### Searching among crystals of space group P-3m1 for a given linear thermal expansion coefficient at 300 K

Among 9 crystals of space group P-3m1, which reaches a linear thermal expansion coefficient at 300 K of 14.4 ×10⁻⁶/K to within 0.3 ×10⁻⁶/K? VASP 6.6.1 calculations with PBEsol, one candidate at a time, will tell. For every candidate, the Debye temperature is already available from previous calculations and is listed below.

| candidate | elastic Debye temperature (K) |
|---|---|
| CdPb2S3 | 221.6 |
| La2O3 | 338.6 |
| CuPdSb2 | 236.7 |
| Cs3BrCl2 | 152.8 |
| CdPb2Se3 | 193.2 |
| BaCd2As2 | 234.8 |
| Cd3Pd2 | 201.3 |
| Al2InNi3 | 407.7 |
| CdPb2Te3 | 164.2 |

The Debye temperature serves as a guide here, since earlier results for crystals of space group P-3m1 show that a higher Debye temperature mostly comes with a smaller linear thermal expansion coefficient at 300 K.

1. CuPdSb2 comes first and gives 13.1 ×10⁻⁶/K.
2. Too low, so next comes a crystal with a lower Debye temperature: CdPb2S3, at 221.6 K. It gives 18.4 ×10⁻⁶/K.
3. Too high, so next comes a crystal with a higher Debye temperature: BaCd2As2, at 234.8 K. It gives 14.3 ×10⁻⁶/K.

This crystal is the one sought, and the search ends here.